**Searching crystals of space group P6/mmm for a target density of states near the Fermi level**

To determine which of 11 crystals of space group P6/mmm has a density of states near the Fermi level of 0.59 states/eV per atom (tolerance 0.03 states/eV per atom), successive PBE calculations were performed in ABINIT, one candidate at a time. The following table gives the known mean atomic mass of each candidate.

```
candidate  mean atomic mass (u)
BaSi2                     64.50
ScB2                      22.19
In                       114.82
Ti                        47.87
NbB2                      38.18
TaB2                      67.52
RbC8                      20.17
AgSn2                    115.10
LuAl5                     51.65
Si2Sn                     58.29
LuTi5                     69.05
```

The selection relied on a trend seen in earlier results for crystals of space group P6/mmm, in which a higher mean atomic mass usually accompanies a higher density of states near the Fermi level.

1. The first candidate, ScB2, gave a density of states near the Fermi level of 0.31 states/eV per atom.
2. Since the value was too low, NbB2 was calculated next, its mean atomic mass of 38.18 u being higher. The result was 0.35 states/eV per atom.
3. To raise the value, a candidate with a higher mean atomic mass was selected. LuAl5, with 51.65 u, gave 0.55 states/eV per atom.
4. A linear estimate based on the two latest results puts the target near a mean atomic mass of 54.34 u. The nearest remaining candidate is Si2Sn, with 58.29 u, which yielded 0.56 states/eV per atom.

As the value lies within the tolerance, this is the crystal sought, found after four runs.